To find which of 8 films with (100) faces reaches an electron affinity of 2.6 eV within 0.1 eV, calculations with optB88-vdW in CP2K are made candidate by candidate.

Values of the band gap for all candidates are available from earlier calculations and appear below.

| candidate | crystal structure | film | band gap (eV) |
|---|---|---|---|
| TiO2(100) | I4_1/amd | 3.8 Å | 2.6 |
| Sc2GeTe2Se2(100) | Imm2 | 8.5 Å | 0.6 |
| HfSnO4(100) | Cmmm | 16.9 Å | 1.1 |
| NaBF4(100) | Cmcm | 3.4 Å | 7.6 |
| SrS3(100) | Aea2 | 16.9 Å | 0.9 |
| ZrO2(100) | P4_2/nmc | 8.9 Å | 3.0 |
| HfNF(100) | Pmn2_1 | 5.0 Å | 2.2 |
| RbAuI3(100) | C2/m | 11.7 Å | 0.5 |

Earlier results for films with (100) faces show that those with a larger band gap mostly have a smaller electron affinity, which guides the choice among these candidates.

For NaBF4(100), the first candidate, the result is 1.8 eV. The value falls short, so the choice falls on a smaller band gap: ZrO2(100) (3.0 eV) yields 2.6 eV. The crystal thus meets the target within the tolerance, and the search ended.